For MgF2 (rutile), we seek the biaxial strain in the (110) plane at which the band gap comes to 7.960 eV within 0.020 eV, using r2SCAN calculations in the unnamed plane-wave code. Calculations are available only at 0, +1, +2 and +3 %, so the answer must be chosen from these settings.

The search begins at 0 % with a value of 8.070 eV.

The value from the first run, made at a limiting setting, exceeds the target. The search therefore continues on the only side left, where +1 % gives 7.947 eV.

The result is within the tolerance, which ends the search after two runs.

An interpolation between runs gives about +0.89 % as the setting for exactly 7.960 eV.